**Finding the pressure that gives Na4MnSN2 (P4/mmm) a chosen lattice parameter c**

At which pressure does the lattice parameter c of Na4MnSN2 (P4/mmm) come to 8.6242 Å, within 0.0100 Å? The following runs with SevenNet-l3i5 in SevenNet settle this. The available settings are 0, 1.5, 3, 4.5 and 6 GPa. Calculations at any other setting cannot be requested.

Our first setting is 0 GPa. The result is 8.7178 Å. The current value is too high. Since pressure usually shortens the lattice parameters, the next setting has to lie on the side that corrects this, which is 3 GPa. It gives 8.5484 Å.

The linear estimate from the last two runs is about 1.7 GPa, so the next run is at 1.5 GPa, the nearest available setting. It gives 8.6212 Å. The result is within the tolerance, which ends the search.